Among crystals that contain magnesium: which crystal has the band gap we need

Which of 17 crystals that contain magnesium has a band gap of 4.71 eV, within 0.20 eV? We calculate the band gap with optB86b-vdW in VASP 6.6.1, one candidate at a time. We did not relax the structures with the same method. That step was done with PBEsol.

Here is the mean atomic mass of each candidate. These values are already known.

```
candidate,structure,mean atomic mass (u)
Mg2SiSnN4,Pc,31
Sr2MgMoO6,I4/m,39
MgZnCd3Te5,Cm,106
Mg5Sn2O7,C2/m,34
Mg2SiO4,P-3m1,20
Mg5Cu2O7,C2/m,26
Mg2TiO4,P-3m1,23
Mg2SeS,Pmmn,40
MgAu,CsCl type,111
MgHgTeSe,R3m,108
MgMnGe,P4/nmm,51
MgZn2O3,P3m1,34
MgSnP2,I-42d,51
Mg3P2,Pn-3m,27
MgZnPb3Te5,Cm,135
Mg2SnS3,Immm,44
KLuMgH6,P3m1,27
```

Earlier results for crystals that contain magnesium show that those with a higher mean atomic mass mostly have a smaller band gap. We use this to guide the choice. Our first calculation is for Mg5Sn2O7. It gives 1.10 eV. Too low. The next candidate should have a lower mean atomic mass. We choose Mg2TiO4, whose mean atomic mass is 23 u, and get 4.44 eV. Using a straight line through the last two results, we aim for a mean atomic mass near 22 u. The best match left is Mg2SiO4, at 20 u. It gives 4.84 eV. So the search ends here, after three runs. This is the crystal we wanted.